Which of 14 crystals of space group P4/mmm that contain tungsten has a maximum zone-centre phonon frequency without LO shift of 369.24 cm⁻¹, within 8.00 cm⁻¹? We calculate the maximum zone-centre phonon frequency without LO shift candidate by candidate with PET-OMAD-S in UPET 0.3.1. Each candidate comes with a known mean atomic mass, as listed here:

| candidate | mean atomic mass (u) |
|---|---|
| CaHf2W2S6 | 87.01 |
| ZnPdW6 | 159.35 |
| NbW3 | 161.11 |
| Ti2PtW | 118.66 |
| Ta2PtW | 185.20 |
| Ti5Ru4W | 82.75 |
| WMoSi4 | 65.36 |
| BaHf2W2S6 | 95.85 |
| TiRu5W4 | 128.86 |
| PtWMo2 | 142.71 |
| TiAl6W | 49.20 |
| CuW | 123.69 |
| SrHf2W2S6 | 91.33 |
| WSeO6 | 44.85 |

Among crystals of space group P4/mmm that contain tungsten, a higher mean atomic mass has mostly gone together with a lower maximum zone-centre phonon frequency without LO shift in earlier results, and the search makes use of this.

1. We start with Ta2PtW. The calculation gives 183.84 cm⁻¹.
2. This is too low, so we take a crystal with a lower mean atomic mass next: TiRu5W4, whose mean atomic mass is 128.86 u. It gives 285.81 cm⁻¹.
3. Drawing a straight line through the last two results, we expect the target at a mean atomic mass of about 82.76 u. The nearest candidate left is Ti5Ru4W (82.75 u), which yields 371.19 cm⁻¹.

With its value inside the tolerance around the target of 369.24 cm⁻¹, this crystal completes the search after three runs.